## Minimum optical phonon frequency of TiSi (Cmmm) against biaxial strain in the (100) plane, aiming for a target value

Runs with PBE in CP2K are used to pin down the biaxial strain in the (100) plane at which the minimum optical phonon frequency of TiSi (Cmmm) equals 157.9 cm⁻¹, to within 4.0 cm⁻¹. For reference, the available settings are -2.4, -1.2, 0, +1.2 and +2.4 %, and no others.

We begin at 0 %, which gives 115.6 cm⁻¹. The result falls short of the target, but one run alone says nothing about the direction, so -2.4 % is tried next and gives 156.8 cm⁻¹. With 156.8 cm⁻¹ at -2.4 %, the target of 157.9 cm⁻¹ is met, and the search ends after two runs.